The aim is a crystal with a maximum zone-centre phonon frequency without LO shift of 266.2 cm⁻¹, within 20.0 cm⁻¹, chosen from 11 crystals of space group I-42d. Candidates are calculated one by one with PBEsol in Quantum ESPRESSO. The table below lists the mean nearest-neighbour distance of every candidate, taken from earlier calculations.

| candidate | mean nearest-neighbour distance (Å) |
|---|---|
| CaGeN2 | 2.003 |
| SiSe2 | 2.292 |
| LiGaSe2 | 2.440 |
| CuGeP2 | 2.257 |
| NaPN2 | 1.835 |
| AlAgTe2 | 2.663 |
| NaGaSe2 | 2.527 |
| MgGeN2 | 1.926 |
| GeO2 | 1.755 |
| CuBS2 | 2.013 |
| BeGeN2 | 1.792 |

For crystals of space group I-42d, I know from earlier results that the maximum zone-centre phonon frequency without LO shift mostly falls as the mean nearest-neighbour distance rises. Where I need a lower maximum zone-centre phonon frequency without LO shift, I pick a candidate whose mean nearest-neighbour distance is larger.

The first candidate is BeGeN2. It gives 761.7 cm⁻¹. Too high, then. I move to SiSe2, whose mean nearest-neighbour distance is larger at 2.292 Å, and get 443.8 cm⁻¹. A straight line through the last two results puts the target at a mean nearest-neighbour distance of about 2.571 Å. Of the crystals left, NaGaSe2 comes nearest, at 2.527 Å, and it gives 254.8 cm⁻¹. The result lies within the tolerance of the target, which makes this the crystal I wanted.